The aim is to identify which of 13 crystals of two elements has a bulk modulus of 247 GPa, within 9 GPa. The bulk modulus is calculated for one candidate at a time with PBEsol in CP2K.

Earlier calculations provide the mean nearest-neighbour distance for every candidate, as shown below.

\begin{tabular}{lr}
\hline
candidate & mean nearest-neighbour distance (Å) \\
\hline
LaSb (rock salt) & 3.2466 \\
ZrCd2 (cubic Laves) & 2.9708 \\
ScAl2 (cubic Laves) & 2.8249 \\
PtSn2 (fluorite) & 2.8334 \\
PtW (P4/nmm) & 2.7100 \\
CdTe (rock salt) & 3.0211 \\
TaPt (P4/mmm) & 2.7916 \\
RuGe2 (I4/mcm) & 2.5774 \\
AlN (rock salt) & 2.0326 \\
CdSe (zinc blende) & 2.6476 \\
MgRh (CsCl type) & 2.7010 \\
LaB6 (Pm-3m) & 1.8561 \\
Ag3Pb (Cu3Au type) & 3.0321 \\
\hline
\end{tabular}

Among crystals of two elements, a larger mean nearest-neighbour distance has mostly been found together with a lower bulk modulus in earlier results, and the search is guided accordingly.

The search begins with PtSn2, giving 97 GPa. As the last result is too low, AlN, with a smaller mean nearest-neighbour distance (2.0326 Å), was calculated next and gave 250 GPa. With this result inside the tolerance, the search among the crystals was concluded after two runs.